Target: a density of 5.086 g/cm³, within 0.100 g/cm³. Candidates: 9 crystals that contain tin. Method: PBE in VASP 6.6.1, one candidate per run.

The following table gives the mean atomic mass of each candidate, known before the search.

| candidate | mean atomic mass (u) |
|---|---|
| Si2Sn (F-43m) | 58.3 |
| Sn2Sb2Te (P6/mmm) | 121.7 |
| Ga3CuAg5AuSn2 (P1) | 103.9 |
| SnTe3 (Cu3Au type) | 125.4 |
| ZnSnN2 (P-4m2) | 53.0 |
| SnH3 (Cu3Au type) | 30.4 |
| Nb2SnTe3 (Cmmm) | 114.6 |
| TiSn (Cm) | 83.3 |
| SnC4 (F-43m) | 33.4 |

The search is guided by earlier results for crystals that contain tin, in which a higher mean atomic mass mostly came with a higher density.

The search starts with SnTe3, which gives 7.147 g/cm³.

Above target, so the next candidate is Si2Sn, with a lower mean atomic mass of 58.3 u. It gives 4.410 g/cm³.

The last two results define a straight line that reaches the target at a mean atomic mass of about 74.9 u. The next candidate, TiSn (83.3 u), gives 6.953 g/cm³.

No match was found in this search. Based on the computed values and the rule used to pick candidates, the crystal sought should have its mean atomic mass between 58.3 u and 83.3 u. The untried candidates all lie outside this range. Si2Sn came closest, with 4.410 g/cm³.